We want to find the strain along [110] under uniaxial stress at which Li3PS4 (I-42m) has a uniaxial stress of 0.19 GPa, to within 0.05 GPa. The calculations are done with RPBE+D3 in GPAW. Keep in mind that calculations are possible at -2, -1, +1 and +2 % and at no other settings.

Run 1 is made at +2 %. Result: 0.39 GPa. Known from physics: more stretching needs more tensile stress. With the current value too high, the search moves to +1 % and obtains 0.21 GPa. That is close enough to the target, and no further run is needed.